**Screening of crystals that contain mercury for a target band gap**

The aim of this search is to identify, among 12 crystals that contain mercury, one whose band gap equals 2.091 eV to within 0.070 eV. Each candidate was calculated individually with GPAW at the r2SCAN level. The following table lists, for each candidate, the formation energy established in earlier calculations.

| candidate | structure | formation energy (eV/atom) |
|---|---|---|
| AuHg2Bi | F-43m | 0.195 |
| CuAgHgSnTe4 | I-4 | -0.199 |
| Be2HgP2 | P-3m1 | -0.039 |
| Cd4HgTe5 | I-4 | -0.495 |
| Zn2CdHg2Te5 | Imm2 | -0.421 |
| Mg7HgTe8 | Pm | -0.952 |
| Zn2Hg2TeSe2S | P3m1 | -0.476 |
| Zn3HgTe4 | P3m1 | -0.462 |
| K2HgSnTe2S2 | Fmm2 | -0.670 |
| HgSn2Pb2Te5 | P4mm | -0.153 |
| Cs4Ni3HgF12 | R-3m | -2.497 |
| MgHg2S3 | P3m1 | -0.719 |

Among crystals that contain mercury, a higher formation energy has in earlier results mostly gone with a smaller band gap. The selection of candidates was guided accordingly.

For AuHg2Bi, taken first, the result is 0.000 eV. Being below the target, this result points to a lower formation energy. Cs4Ni3HgF12, with -2.497 eV/atom, was therefore calculated next and gives 2.127 eV. The search thus ends with this crystal, whose value agrees with the target of 2.091 eV within the tolerance.